## Finding the pressure that gives PbClF (P4/nmm) the wanted band gap

Let's find which pressure brings the band gap of PbClF (P4/nmm) to 5.20 eV, within 0.01 eV. The calculations use PBE0 in VASP 6.6.1. The structures weren't relaxed again. They had been relaxed with PBEsol before. We can only run the calculation at a fixed set of settings, namely 0, 2, 4 and 6 GPa.

The first run, at 0 GPa, gives 5.26 eV. So the opening run was at the edge of the range, and it gave too high a value. There is no room to go further out, which means every remaining candidate is on one side. We take 2 GPa next and get 5.24 eV. A straight line through the last two results hits the target at roughly 6.0 GPa. The nearest setting to that is 6 GPa, which gives 5.16 eV. If we draw a straight line through the last two runs, it reaches the target at about 4.0 GPa. The nearest setting we can use is 4 GPa, and that gives 5.20 eV. That is within the tolerance, so the search ends here, after four runs.